Transverse strain of Ba3ZrTi2O9 (Cmmm) as a function of strain along [100] under uniaxial stress

Calculations with MACE-MPA-0+D3(BJ) in MACE are used to find the strain along [100] under uniaxial stress at which the transverse strain of Ba3ZrTi2O9 (Cmmm) comes to −0.322 %, allowing a deviation of 0.070 %. Only the settings -3, -1.5, +1.5 and +3 % are accessible to calculation.

The initial run is made at +3 %. It gives −0.684 %. The value obtained so far is too low. Since a crystal that is stretched in one direction usually shrinks across it, the next run is made at −1.5 %, which gives 0.377 %. A linear estimate from the last two results places the target near +1.5 %. The run is therefore made at +1.5 %, the closest setting available, and yields −0.353 %. The result is thus close enough to the target, and the search is complete after three runs.